This search looks for the biaxial strain in the (001) plane at which the mean nearest-neighbour distance of Al2CoRu (P4/mmm) equals 2.487 Å, with a tolerance of 0.001 Å. The calculations are done with PBEsol in VASP. Only the settings -2.4, -1.6, -0.8 and 0 % can be computed.

A first calculation at 0 % yields 2.505 Å. It is established that stretching a crystal usually moves its atoms apart. With the value so far too high, the search continues at -0.8 %. The result is 2.496 Å. A straight line through the last two runs reaches the target at about -1.60 %. The nearest available setting is -1.6 %, which gives 2.487 Å. With the target at 2.487 Å, the result falls within the tolerance. The search therefore stops.